The target is a density of 8.85 g/cm³ for Ta2Pt2Se7S (Pm), with a tolerance of 0.01 g/cm³. The setting varied is biaxial strain in the (001) plane. Each run is a PBE+D3(BJ) calculation in VASP 6.6.1. Runs are available only at 0, +0.75, +1.5 and +2.25 %.

First run: 8.98 g/cm³ at 0 %. The value so far is too high. It is known that stretching a crystal usually lowers its density. The next setting is therefore +0.75 %. It gives 8.91 g/cm³. The next setting comes from a straight line through the last two runs, which gives about +1.39 %. The nearest available choice is +1.5 %. The run there gives 8.85 g/cm³. The search ends here, after three runs. The result is within the tolerance.